### Screening of crystals that contain selenium for a wanted band gap

The search concerns 13 crystals that contain selenium, of which one with a band gap of 1.40 eV (within 0.10 eV) is wanted. Each band gap is calculated separately with r2SCAN+rVV10 in the unnamed code.

Values of the mean atomic mass are known for all candidates and are summarised below.

```
candidate,mean atomic mass (u)
MgSe (wurtzite),52
WSe2 (P-6m2),114
CdSe (wurtzite),96
MgSe (zinc blende),52
GaSe (P6_3/mmc),74
SnSe (GeS type),99
Bi2Te2Se (R-3m),150
SiSe2 (Ibam),62
WSeS (P-3m1),98
GaSe (P-6m2),74
ZrSeS (P3m1),67
Bi2Se3 (tetradymite),131
PtSe2 (CdI2 type),118
```

Earlier results for crystals that contain selenium indicate that a higher mean atomic mass mostly comes with a smaller band gap, and the candidates are chosen with this in mind.

The search starts with WSeS, giving 0.98 eV. This is too low, so a crystal with a lower mean atomic mass is taken next: CdSe, with 96 u. It gives 1.09 eV. The result falls short of the target, and a candidate with a lower mean atomic mass is therefore chosen, namely GaSe (P6_3/mmc) (74 u). It yields 1.47 eV. The crystal sought is thus found after three runs.